The task is to find the thickness of a film with (11-20) faces for which the electron affinity of AlGaBAs3 (P3m1) equals 4.267 eV, allowing 0.010 eV. Runs are done with r2SCAN in GPAW. Only 3.8, 5.8, 7.7 and 9.6 Å can be run, and nothing else is available.

Starting at 9.6 Å gives 4.337 eV. An end setting was used first and its value is too high. Only one side is left to search, and 7.7 Å comes next, with 4.269 eV. The run at 7.7 Å, with 4.269 eV, is close enough to 4.267 eV. Total: two runs.